# A search of crystals of three elements for a given volume per atom

Target: a volume per atom of 18.1 Å³, within 0.6 Å³, among 13 crystals of three elements. Method: r2SCAN in the unnamed plane-wave code, one candidate per run. The following table lists the candidates with their mean atomic mass, which is known beforehand.

| candidate | mean atomic mass (u) |
|---|---|
| WMoN (P2/m) | 97.93 |
| CdCuO2 (P3m1) | 51.99 |
| HfTi3Si4 (Pmmm) | 54.30 |
| VGa3O7 (R3m) | 33.83 |
| Si5Ge2C5 (Cm) | 28.81 |
| ZrTi3O8 (P2/m) | 30.23 |
| BaZrSe3 (cubic perovskite) | 93.09 |
| LaRuSi3 (I4mm) | 64.85 |
| AuPdSn8 (C222) | 125.31 |
| Al2PN (P4/mmm) | 24.74 |
| Al2CoB6 (R-3m) | 19.75 |
| Ga3In4As7 (R3m) | 85.21 |
| RbWO3 (cubic perovskite) | 63.46 |

Earlier results for crystals of three elements show that those with a higher mean atomic mass mostly have a larger volume per atom. This guides the choice of the next candidate.

Si5Ge2C5 is calculated first, and its volume per atom is 15.6 Å³. The value is too low. We move to a higher mean atomic mass and take VGa3O7 (33.83 u), which gives 11.9 Å³. The result for VGa3O7 moved away from the target, against the rule of thumb, so the mean atomic mass is not all that counts. The search continues. Because the last result falls short of the target, LaRuSi3 is taken next for its higher mean atomic mass of 64.85 u. Its result is 18.1 Å³. This crystal is the one that was looked for, so the search ends here.